The aim is to find, among 14 crystals of space group Cmmm that contain chlorine, a crystal whose formation energy equals -1.47 eV/atom to within 0.08 eV/atom. Candidates are evaluated successively by PBE calculations with VASP.

The mean nearest-neighbour distance of each candidate, known from earlier calculations, is listed below.

```
candidate      mean nearest-neighbour distance (Å)
Cs2CdPbBr3Cl3                               2.9975
BiSbN2Cl2                                   2.3545
MnNiCl4                                     2.4355
Na6BrCl5                                    2.8380
Ba2Cl2O                                     2.8803
Li4BrCl3                                    2.5975
TaBiN2Cl2                                   2.2485
Cs3RbCl4                                    3.5653
RbKSr2Cl6                                   2.9823
MgZnCl4                                     2.4568
K4NaAgCl6                                   2.9012
MnZnCl4                                     2.4636
NbBiN2Cl2                                   2.2583
LiFeCl4                                     2.4016
```

Within crystals of space group Cmmm that contain chlorine, a larger mean nearest-neighbour distance has mostly been found together with a lower formation energy in previous results, and this observation informs which candidate is examined next. The search starts with BiSbN2Cl2, which gives 0.26 eV/atom. With the result too high, Cs2CdPbBr3Cl3 is selected for its larger mean nearest-neighbour distance (2.9975 Å). Its calculated value is -1.43 eV/atom. With this result, the desired crystal has been found after two runs in total.